**Matching a prescribed minimum direct gap within crystals that contain gallium**

Among 11 crystals that contain gallium, one with a minimum direct gap of 5.0 eV within 0.1 eV is sought. Candidates are calculated one after another using optB88-vdW in SIESTA 5.4.2. The calculations start from structures that had already been relaxed with PBEsol. The mean atomic mass of each candidate is already known and is listed below.

| candidate | structure | mean atomic mass (u) |
|---|---|---|
| YAlGaN3 | I4mm | 37.9 |
| GaIn2N3 | P-3m1 | 56.9 |
| Ga3AsP2 | P3m1 | 57.7 |
| AlGaO3 | Cm | 28.9 |
| Sc3Ga2InN6 | P3m1 | 39.4 |
| Al3GaO6 | R3 | 24.7 |
| Y2GaBN4 | Pm | 39.3 |
| Al2GaN3 | P3m1 | 27.6 |
| Al3Ga2InN6 | P3m1 | 34.9 |
| GaIn4P5 | Imm2 | 68.4 |
| Ga3InCu4O8 | P-3m1 | 44.1 |

Earlier results for crystals that contain gallium show that those with a higher mean atomic mass mostly have a smaller minimum direct gap. This trend guides the choice of candidates.

1. The initial calculation, for Al3Ga2InN6, yields 1.2 eV.
2. This is too low, so a crystal with a lower mean atomic mass is taken next: Al3GaO6, whose mean atomic mass is 24.7 u. It gives 5.0 eV.

This crystal is therefore the one sought, and the search ends.